The task is to find, among 9 crystals that contain aluminium, one with a band gap of 1.067 eV ± 0.090 eV. Candidates are calculated one by one with LDA (VWN) in FLEUR MaX-R8.1. The geometries come from an earlier relaxation with PBE+D3(BJ). For all candidates the mean atomic mass is known in advance.

```
candidate,structure,mean atomic mass (u)
AlPS4,I222,31.0
AlCl3,C2/m,33.3
AlBN2,P-3m1,16.5
VAlSe2S2,Pm,50.0
Al4Se3S3,P2/m,44.1
Al2SeS,P-6m2,41.2
VAlSe4,P2/m,65.6
Al4Se3S,P3m1,47.1
AlBN2,P-6m2,16.5
```

Among crystals that contain aluminium, those with a higher mean atomic mass mostly have a smaller band gap. Earlier results show this. The search uses it.

The first calculation, for AlBN2 (P-6m2), gives 2.257 eV. This is above the target. A candidate with a higher mean atomic mass is needed, and AlPS4 (31.0 u) is chosen. It gives 2.085 eV. Since this exceeds the target, the search moves to a higher mean atomic mass. Al2SeS has 41.2 u and gives 1.096 eV. This crystal is the one sought. No further candidates need checking.